Searching among crystals that contain strontium for a chosen Young's modulus

We look for a crystal with a Young's modulus of 52.0 GPa, within 7.0 GPa, among 11 crystals that contain strontium. Each candidate is calculated separately with SevenNet-l3i5, using SevenNet. Previous calculations supply the formation energy of all candidates, as shown in the table below.

```
candidate,structure,formation energy (eV/atom)
Sr2ZrHfO6,Pmm2,-3.28
SrNb2C2,P2/m,0.12
BaSrPb2O6,P4/mmm,-1.65
SrAlP,P4/nmm,-0.65
BaSr2Hf3O9,P-3m1,-3.37
Sr3Zr2SnO9,P4/mmm,-2.86
SrLi2TaNbO7,Cmmm,-2.71
BaSrCu4O4,I-4m2,-1.36
Sr3Ti2NbO9,P4/mmm,-3.02
Sr4Li4Al3Sn,P3m1,-0.18
Sr2ScNbO6,P4/mmm,-3.02
```

Previous work on crystals that contain strontium indicates that a higher formation energy usually accompanies a lower Young's modulus. This relation helps decide which candidate to try next.

Starting with SrLi2TaNbO7, we obtain 174.6 GPa.

To bring the value down toward the target, we move to a higher formation energy with SrAlP, whose formation energy is -0.65 eV/atom. Its result is 53.3 GPa.

This crystal meets the requirement, and the search is complete after two runs.